Finding the pressure that gives Se (R-3) the right band gap

At what pressure does Se (R-3) arrive at a band gap of 1.12 eV, give or take 0.02 eV? The search below answers this with PBEsol+D3+SOC calculations in GPAW 26.7.0. These calculations started from structures already relaxed with HSE06+D3. Runs are available at 0, 1.5, 3 and 4.5 GPa and at no other settings.

The search begins at 0 GPa, where the result is 1.38 eV. The search began at the edge of the range, where the result turned out too high. That narrowed the options to settings on one side only, and the following run, with 1.5 GPa, gives 1.11 eV. That is within the tolerance, so the search ends there, after two runs.